This part of the data set looks for a crystal among 12 crystals that contain sulfur whose volume per atom is 19.2 Å³, to within 0.3 Å³. Candidates are calculated one after the other with r2SCAN in VASP. Before any calculation of the target property, the mean atomic mass of every candidate was already available, as listed below.

```
candidate	mean atomic mass (u)
Mg2SeS (Ima2)	39.91
Zr3TiS8 (Pmm2)	48.17
BeAg2SiS4 (C2)	47.63
NaBiS2 (P4/mmm)	74.02
CuPbS2 (P4/mmm)	83.72
In2Ag2TeS3 (C2)	83.64
Cd2SeS (C2)	83.96
ZnPb3SeS3 (Pm)	107.77
Cd4Te2SeS (C2/m)	101.98
Zn5TeSeS3 (Imm2)	62.97
Cd7Te3Se3S (Cm)	102.76
Al2CdS2O2 (Imma)	37.50
```

Among crystals that contain sulfur, earlier results indicate that a higher mean atomic mass mostly goes with a larger volume per atom, so the search was steered by the mean atomic mass of each candidate.

Calculating Al2CdS2O2 first yields a volume per atom of 14.3 Å³. To bring the value up, the search turns to NaBiS2, which has a higher mean atomic mass of 74.02 u. Its result is 22.8 Å³. According to a linear estimate based on the last two results, a mean atomic mass of about 58.55 u should meet the target. Of the remaining candidates, Zn5TeSeS3 lies closest at 62.97 u, and the calculation returns 21.8 Å³. That result is too high, so the next candidate is a crystal with a lower mean atomic mass: BeAg2SiS4, whose mean atomic mass is 47.63 u. It gives 19.4 Å³. This crystal is therefore the one the search was looking for, found after four runs.